**Finding a crystal with a given elastic constant C33 among crystals that contain tellurium**

This example searches among 13 crystals that contain tellurium. The goal is an elastic constant C33 of 48.2 GPa, within 2.0 GPa. Each run calculates one candidate with SevenNet-l3i5 in SevenNet. Start with what is known. Earlier calculations give the following mean nearest-neighbour distances for the candidates.

```
candidate    structure  mean nearest-neighbour distance (Å)
BaTiTe3           P3m1                                 3.00
AlTlCdTe4          I-4                                 2.74
Zn2TeSe          P-4m2                                 2.56
Hg5Te4Se         I-4m2                                 2.84
MgTe          wurtzite                                 2.82
MgMn2Te3         P-3m1                                 2.91
CdPb2Te3         P-3m1                                 3.18
LiInTe2           R-3m                                 3.03
Zn2Cd2Te3Se        R3m                                 2.69
CdTe          wurtzite                                 2.87
ZnCuTe2           P3m1                                 2.59
MgZnTe2           P3m1                                 2.73
AgBiTeO         P4/nmm                                 2.66
```

What do earlier results tell us? For crystals that contain tellurium, the elastic constant C33 is mostly lower when the mean nearest-neighbour distance is larger. We pick candidates with this in mind.

We start with AgBiTeO. The result is 83.9 GPa.

The value exceeds the target. Next is LiInTe2, with a larger mean nearest-neighbour distance, namely 3.03 Å. The calculation gives 46.9 GPa.

This crystal meets the target of 48.2 GPa. We stop after two runs.